Using VASP at the LDA level, we search for the pressure at which the volume per atom of MnFeNiPt (Cmmm) equals 11.36 Å³ within 0.01 Å³. Runs could be performed exclusively at 0, 1.5, 3 and 4.5 GPa, and no intermediate settings were considered.

We begin at 0 GPa, which gives 11.56 Å³.

The current value is too high. As pressure lowers the volume per atom, the appropriate next setting is 1.5 GPa, for which the calculation returned 11.49 Å³.

The straight line through the preceding two runs meets the target at roughly 4.3 GPa. At the nearest available setting, 4.5 GPa, the result is 11.36 Å³.

The value thus meets the target of 11.36 Å³ within the stated tolerance, and the search ends here after three runs.